The aim is to find, among 13 crystals of space group I-4m2 that contain arsenic, a crystal with a bulk modulus of 46 GPa, allowing 1 GPa. Calculations with PET-MAD-S 1.6 in UPET are done for one candidate after another.

Each candidate's formation energy is known from earlier calculations. These values are shown below.

| candidate | formation energy (eV/atom) |
|---|---|
| GaIn2As3 | −0.38 |
| Al3SbAs2 | −0.47 |
| Al2GaSbAs2 | −0.41 |
| AlIn2SbAs2 | −0.36 |
| Al5As4P | −0.64 |
| Al2GaAsP2 | −0.62 |
| In5Sb4As | −0.25 |
| AlGa2As2N | −0.29 |
| AlGa2BiAs2 | −0.32 |
| In5As4P | −0.38 |
| In5SbAs2P2 | −0.33 |
| InB2Sb2As | 0.23 |
| Al3Sb2As | −0.35 |

For crystals of space group I-4m2 that contain arsenic, earlier results indicate that the bulk modulus is mostly lower where the formation energy is higher. This relation helps in choosing which candidate to try.

For AlIn2SbAs2, the first candidate, the calculated bulk modulus is 56 GPa. As the value is too high, the next candidate should have a higher formation energy. For In5Sb4As, with −0.25 eV/atom, the calculation gives 46 GPa. The search thus ends with this crystal, which matches the target of 46 GPa within the tolerance. In total it took two runs.